## A target band gap among crystals that contain indium

We want to find, among 11 crystals that contain indium, a crystal whose band gap is 0.97 eV, allowing 0.09 eV. The band gap is calculated for one candidate after another with WC in SIESTA. The geometry of each crystal comes from an earlier relaxation with PBEsol. The mean atomic mass is already known for each candidate, as listed below.

```
candidate  structure  mean atomic mass (u)
Al3InN4         P3m1                 31.47
TaNbIn2O8         P2                 52.62
Sc3InN4         R-3m                 38.21
In7As6P           R3                 91.73
AlInAsN          R3m                 57.68
YInB2N4         P2/m                 35.17
NbVIn2O8          P2                 41.79
In2Au3Sb5        R3m                142.94
In4CN3         Pm-3m                 64.16
In2O3           Ia-3                 55.53
Ba2In2O5        Ima2                 64.92
```

Earlier results for crystals that contain indium show that those with a higher mean atomic mass mostly have a smaller band gap, and this guides the choice. Our first choice is In2Au3Sb5. The result is 0.00 eV. Too low. The next candidate, In7As6P, has a lower mean atomic mass of 91.73 u and gives 0.00 eV. Since the value is too low, we pick a candidate with a lower mean atomic mass. That is Ba2In2O5, at 64.92 u, which yields 1.03 eV. With this crystal the target of 0.97 eV is met, and the search ends after three runs.